### Finding the biaxial strain in its plane that gives MoS2 (single layer) a wanted mean nearest-neighbour distance

At which biaxial strain in its plane does the mean nearest-neighbour distance of MoS2 (single layer) reach 2.4261 Å, within 0.0020 Å? This is answered with PBE calculations in VASP 6.6.1. The available settings are 0, +1, +2 and +4 %. Runs at other values are not possible.

Starting at 0 %, the value comes out as 2.4106 Å. So far the result is too low. From physics we know that stretching a crystal usually moves its atoms apart. Following that, the next run is at +2 %, which gives 2.4257 Å. With this, the target 2.4261 Å is met within the tolerance. The search is complete.